A volume per atom of 23.52 Å³, within 0.60 Å³, is the target for a search among 13 crystals that contain indium. Each candidate is calculated in turn with SevenNet-l3i5+D3(BJ) in SevenNet.

Values of mean atomic mass, already known, are tabulated for the candidates below.

```
candidate	structure	mean atomic mass (u)
AlInO3	R3m	38
GaInS2	P-6m2	62
LiInSe2	Pna2_1	70
GaInSeS	Pm	74
Al4Ga3InN8	Cm	34
Ga3InS4	P3m1	57
ZnIn2Te4	I-4	115
Ga3InSbAs3	Cm	84
Ga4In2SeS5	Cm	62
Al2In3As3P2	R3m	69
GaIn4BN6	P3	52
InCu2BSe4	I-4	71
AlGa2InSbAs3	Cm	78
```

Earlier results for crystals that contain indium show that those with a higher mean atomic mass mostly have a larger volume per atom. For crystals that contain indium, this is used to guide the choice.

1. For LiInSe2, the first candidate, a volume per atom of 25.83 Å³ is obtained.
2. With the result too high, GaInS2 is calculated next, as its mean atomic mass of 62 u is lower. The value obtained is 24.07 Å³.

The target of 23.52 Å³ is met, so this is the crystal that was looked for.